**Setting the isotropic strain to match a wanted band gap for TiO2 (rutile)**

The question here is at which isotropic strain the band gap of TiO2 (rutile) reaches 1.95 eV, within 0.01 eV. We answer it with PBE calculations in the unnamed plane-wave code. The settings available for a run are -3, -2.4, -1.8, -1.2, -0.6 and 0 %, and nothing in between.

To begin, we calculate at 0 %. The result is 1.86 eV. With the first run at the end of the range already too low, every remaining candidate lies on one side. The workflow picks -0.6 % and obtains 1.88 eV. The last step went the right way but not far enough, so we go further, to -1.8 %. It gives 1.91 eV. Going by a straight line through the two latest results, the target should be at roughly -3.40 %. So we take -3 %, the nearest available, and obtain 1.96 eV. Since the value is within the tolerance, the workflow stops at this point.

All runs are summarised in the following table, kept in the order in which they ran.

| strain (%) | band gap (eV) |
|---|---|
| 0 | 1.86 |
| -0.6 | 1.88 |
| -1.8 | 1.91 |
| -3 | 1.96 |